The task: find the pressure that gives Li2CuCl3 (P-3m1) a band gap of 3.375 eV, within 0.040 eV. We calculate with WC in SIESTA. We can run the calculation only at 0, 3, 6 and 9 GPa.

We begin with 0 GPa. This gives 2.615 eV. With the first run placed at the extreme end of the range and its result too low, the search could only move in one direction. 3 GPa was therefore tried next, giving 2.922 eV. The last step goes the right way but not far enough. We move on to 6 GPa. It gives 3.194 eV. A straight line through the last two runs reaches the target at about 8.0 GPa. The nearest available setting is 9 GPa. It gives 3.381 eV. We are within the tolerance now, and the search stops after four runs.